Search among 11 crystals of space group P3m1 that contain nitrogen for a minimum direct gap of 2.0 eV, tolerance 0.1 eV. Method: PBEsol in SIESTA, one candidate per run. Geometry relaxation was done with a different method, PBE, before these calculations.

The mean atomic mass of each candidate is already known:

| candidate | mean atomic mass (u) |
|---|---|
| YAl3Ga2N6 | 32.78 |
| YGaN2 | 46.66 |
| AlGaBN3 | 24.92 |
| ScAl2BN4 | 20.72 |
| Y2Al5BN8 | 27.22 |
| ZnSiN2 | 30.37 |
| GaInB2N4 | 32.77 |
| Al2GaInN4 | 36.82 |
| AlGa5N6 | 38.30 |
| YAlBN3 | 28.12 |
| ScGaN2 | 35.67 |

Guide for the choice: among crystals of space group P3m1 that contain nitrogen, a higher mean atomic mass has mostly come with a smaller minimum direct gap in earlier results. We start with ZnSiN2. Result: 0.7 eV. The result is below target. We move to a lower mean atomic mass and pick ScAl2BN4 (20.72 u). Result: 2.3 eV. Linear estimate from the last two results: mean atomic mass near 22.53 u. Closest remaining candidate: AlGaBN3, at 24.92 u. Result: 3.1 eV. The run on AlGaBN3 did not follow the mean atomic mass trend. The result moved away from the target. The search goes on. Since the value is too high, YAlBN3 is tried next because of its higher mean atomic mass of 28.12 u. Its result is 2.0 eV. That matches the target of 2.0 eV. This is the crystal sought.